### Picking one of the crystals that contain carbon by its effective hole mass

I was looking for one among 10 crystals that contain carbon with an effective hole mass of 1.09 mₑ, to within 0.10 mₑ. Each candidate was calculated in turn in GPAW using GLLB-SC. All structures had been relaxed with PBEsol first, and the calculations here were done on those.

The band gap of each candidate was already known from earlier calculations:

| candidate | band gap (eV) |
|---|---|
| Si3CO8 (C2) | 9.9 |
| Si4GeC5 (I-4) | 2.6 |
| Si4PbC5 (I-4) | 3.2 |
| CuCSN (P6_3mc) | 3.4 |
| Si2GeC3 (P6_3mc) | 3.2 |
| CdCO3 (R-3c) | 5.3 |
| BaCO3 (Pnma) | 8.1 |
| MgCO3 (R-3c) | 8.5 |
| BPC2 (P222_1) | 1.2 |
| PbCO3 (Pnma) | 5.7 |

I relied on a trend seen in earlier results for crystals that contain carbon: a larger band gap mostly came with a larger effective hole mass.

1. My first pick was MgCO3, with a result of 3.40 mₑ.
2. The result was above the target, so the next candidate needed a smaller band gap. I chose CuCSN (3.4 eV), which gave 0.73 mₑ.
3. The result was below the target, so the next candidate needed a larger band gap. I chose CdCO3 (5.3 eV), which gave 1.65 mₑ.

After three runs, I stopped the search with nothing found. The target was 1.09 mₑ. The results and the search rule put the wanted band gap between 3.4 eV and 5.3 eV, and no candidate left untried had a band gap there. The nearest we got was CuCSN, with 0.73 mₑ.